Calculations with PET-OMAD-S in UPET 0.3.1, made one candidate at a time, are used to find which of 14 crystals that contain zinc reaches a minimum optical phonon frequency of 67.15 cm⁻¹, within 4.00 cm⁻¹.

Previous calculations supply the bulk modulus of all the candidates, gathered in the table below.

| candidate | structure | bulk modulus (GPa) |
|---|---|---|
| MgZnCu6 | P4/mmm | 118.3 |
| Zn2CdHgTe4 | R3m | 43.9 |
| Zn2Hg2Te3Se | R3m | 46.0 |
| Na6ZnGe2 | C2/m | 19.1 |
| Zn4Se3S | P-4m2 | 65.2 |
| Zn3Cd2TeS4 | R3m | 60.4 |
| Zn2BeSe3 | I-4m2 | 67.0 |
| LaZn3Si2 | P6/mmm | 79.3 |
| ZnHg3Se4 | P3m1 | 52.0 |
| MgZn2CdS4 | P3m1 | 65.2 |
| ZnBe2Cd3Se5S | P3m1 | 59.7 |
| Mg3ZnGe2O8 | R-3m | 171.0 |
| Zn2TeSe | R-3m | 63.9 |
| ZnNiAu2 | P4/mmm | 159.5 |

Among crystals that contain zinc, a higher bulk modulus has usually gone hand in hand with a higher minimum optical phonon frequency. That pattern steers the search.

The first candidate is ZnNiAu2, with a minimum optical phonon frequency of 76.46 cm⁻¹.

That is too high, so the next candidate should have a lower bulk modulus: MgZnCu6, with 118.3 GPa. It gives 121.89 cm⁻¹.

The result for MgZnCu6 moved away from the target, against the rule of thumb, so the bulk modulus is not all that counts. The search goes on. To bring the value down, the next choice has a lower bulk modulus: ZnBe2Cd3Se5S, at 59.7 GPa, giving 24.47 cm⁻¹.

A straight line through the last two points suggests a bulk modulus near 85.4 GPa. Of those left, LaZn3Si2 (79.3 GPa) comes closest, and yields 67.92 cm⁻¹.

This crystal is the one the search set out to find.